We ask at which strain along [0001] under uniaxial stress the minimum direct gap of SiO2 (P6_3/mmc) reaches 5.937 eV, within 0.010 eV, and answer this with RPBE calculations in SIESTA 5.4.2. Runs are available at -0.8, 0, +0.8 and +1.6 % and at no other settings.

The first run, at 0 %, gives 5.893 eV. This is too low, and a single run does not tell us which way to go, so we made a second run at +1.6 %. It gives 5.713 eV. That step moved away from the target, so we turned around and tried -0.8 %, which yields 5.937 eV. The result falls within the tolerance, so this setting is the one we keep.

The table below lists all of the runs described above, in the order in which they were carried out.

```
strain (%)  minimum direct gap (eV)
0                             5.893
1.6                           5.713
-0.8                          5.937
```